Using r2SCAN in VASP, I searched for the biaxial strain in the (001) plane at which Zr5HfC3N3 (Cm) has a density of 8.02 g/cm³, with a tolerance of 0.02 g/cm³. It should be said that runs could only be carried out at -3.6, -2.4, -1.2 and 0 %, and no intermediate settings were considered.

The search began with a run at 0 %, giving 7.90 g/cm³. It is known that stretching a crystal usually lowers its density. As the result up to this point was too low, this pointed towards -1.2 %, which gave 8.03 g/cm³. As this falls within the tolerance, no further runs were needed. Interpolation between the runs places exactly 8.02 g/cm³ at about -1.11 %.